# Tuning the volume per atom of SnSiO4 (P2_1) by strain along [100] under uniaxial stress

Aim: to find the strain along [100] under uniaxial stress at which the volume per atom of SnSiO4 (P2_1) reaches 14.678 Å³, within 0.020 Å³. Method: r2SCAN calculations in VASP. The available settings are limited to 0, +1.2, +2.4 and +3.6 %, and each run uses one of these.

Run 1, at 0 %, gives 14.556 Å³.

At this stage the result is too low, and stretching a crystal usually gives it more volume. Setting +1.2 % is therefore run next. It gives 14.684 Å³.

The value is within the tolerance, which ends the search after two runs.